Task: set the pressure so that the volume per atom of TaNbTe2SeS (P3m1) is 22.767 Å³, within 0.100 Å³. Method: rev-vdW-DF2. Program: VASP. The available settings are 0, 2, 4 and 8 GPa. No other setting can be run.

The first run, at 0 GPa, gives 23.862 Å³. The value is too high. We know that pressure lowers the volume per atom. So we move to 2 GPa. The result is 22.830 Å³. The result is close enough to the target. No further run is needed.